We seek the biaxial strain in the (001) plane at which SrS (rock salt) has a Poisson's ratio of 0.2166, to within 0.0020. The Poisson's ratio is calculated with PBEsol using Quantum ESPRESSO. Consider only 0, +1.2, +2.4 and +3.6 %, since runs at any other setting are not possible here.

Start with 0 %. The result is 0.2330. At the outermost setting the value is too high. The remaining candidates all lie on one side, and the next is +2.4 %. This run gives 0.2111. The target lies between the results at 0 % and +2.4 %. The next run is therefore at +1.2 %, between them. It gives 0.2223. The settings +1.2 % and +2.4 % are neighbours, and the target 0.2166 lies between their results, but neither result is within the tolerance. The closer of the two is +2.4 %, with 0.2111. Linear interpolation between the two results reaches the target at about +1.8 %.